VASP calculations with PBE guide the search. The target is a formation energy of −0.64 eV/atom for Ga2Se3 (Cc), within 0.01 eV/atom. We vary the share of Se replaced by S. We restrict the search to the settings we can compute, which are 0, 33.3, 50, 83.3 and 100 %.

We start at 50 %. The result is −0.61 eV/atom. The result lies too high. A single run cannot show the trend. We test 0 % and get −0.58 eV/atom.

The linear estimate from the last two runs is about 100 %. The nearest setting we can use is 100 %. The result is −0.66 eV/atom. We draw a straight line through the last two results. It hits the target near 75 %. We run at 83.3 %, the closest setting, and get −0.64 eV/atom. This meets the target of −0.64 eV/atom. The search ends.

The table below gives the runs in the sequence they were made.

| share replaced (%) | formation energy (eV/atom) |
|---|---|
| 50 | −0.61 |
| 0 | −0.58 |
| 100 | −0.66 |
| 83.3 | −0.64 |